Using PBEsol in VASP, we look for the strain along the line at right angles to a shortest lattice vector under uniaxial stress at which GaTe (single layer) reaches a mean nearest-neighbour distance of 2.553 Å, allowing 0.001 Å either way. The available settings are 0, +1, +2 and +4 %, and no others can be run.

Our first run is at 0 %, with a result of 2.538 Å. Running +2 % next gives 2.545 Å. The choice of side comes from the fact that stretching a crystal usually moves its atoms apart, and the value before it was too low. From a straight line through the last two points, the target should be at roughly +4.3 %. At +4 %, the nearest setting, we get 2.553 Å. With that, the result is inside the tolerance and no further runs are needed.